I went looking among 9 crystals that contain zinc for one with a maximum zone-centre phonon frequency without LO shift of 570.00 cm⁻¹ (tolerance 20.00 cm⁻¹), running SevenNet with SevenNet-0+D3(BJ) on one candidate after another.

I already had the mean nearest-neighbour distance of every candidate from previous calculations, listed below.

```
candidate,structure,mean nearest-neighbour distance (Å)
MgZnIr4O8,F-43m,2.04
Zn5HgSe2S4,Cm,2.38
MgZnCl4,C2/m,2.47
MgZnCo4O8,F-43m,1.93
ZnSnO2,Imma,2.08
MgZnGa4O8,F-43m,1.99
MgZnRh4O8,F-43m,2.02
Zn5Te2Se2S,R3m,2.47
Zn3CdO4,Cm,2.01
```

Earlier results for crystals that contain zinc show that those with a larger mean nearest-neighbour distance mostly have a lower maximum zone-centre phonon frequency without LO shift, so I used that to guide my choice.

First up was MgZnCo4O8, at 680.56 cm⁻¹. Too high. Next I took ZnSnO2, whose mean nearest-neighbour distance is larger (2.08 Å), and got 500.60 cm⁻¹. A linear estimate from the two latest results gives a mean nearest-neighbour distance near 2.02 Å. I picked MgZnRh4O8, whose mean nearest-neighbour distance of 2.02 Å is closest, and found 556.81 cm⁻¹. So this is the crystal I was looking for, and I stopped after three runs.